Target: a mean nearest-neighbour distance of 2.4963 Å for YFe2Ge2 (I4/mmm), within 0.0005 Å. Calculations with MACE-MPA-0 in MACE search over biaxial strain in the (001) plane. The search is limited to runs at 0, +0.75, +1.5 and +2.25 %.

Run one: 0 %, with 2.5073 Å. The first run used the extreme setting and gave a value that is too high, so only settings on one side remain. The next is +0.75 %, which gives 2.5042 Å.

A straight line through the last two runs reaches the target at about +2.66 %. The nearest available setting, +2.25 %, gives 2.4965 Å. This is within tolerance of the target, 2.4963 Å, and the search ends after three runs.